## Determination of the thickness of a film with (100) faces at which ZrSiS (P4/nmm) attains a given work function

Calculations with PBEsol in GPAW are used to determine the thickness of a film with (100) faces at which the work function of ZrSiS (P4/nmm) equals 4.552 eV, within 0.007 eV. Before the values were computed, the structures were relaxed with r2SCAN. Calculations can be carried out at the following settings only: 5.3, 8.9, 12.4 and 16 Å.

A starting value of 4.596 eV is obtained at 16 Å. The first run was made at the extreme setting, and the value obtained is too high. Only settings on one side remain, so 8.9 Å is taken next. It gives 4.539 eV. As the target lies between the outcomes at 8.9 Å and 16 Å, the next run is placed at 12.4 Å. This yields 4.556 eV. This is within the tolerance, and the search is ended.